To establish the pressure that gives NiSi2 (fluorite) a volume per atom of 12.55 Å³, within 0.03 Å³, a series of r2SCAN calculations is run in the unnamed plane-wave code. Calculations are available only at 0, 2, 4, 6 and 8 GPa.

The search begins at 0 GPa, where the result is 13.00 Å³. Pressure lowers the volume per atom, as is known. As the value so far is too high, the search continues with 4 GPa, which produces 12.70 Å³. A linear estimate from the last two runs places the target at about 6.0 GPa. The run is made at 6 GPa, the nearest available setting, and gives 12.57 Å³. The value is thus close enough to the target of 12.55 Å³, and the search concludes.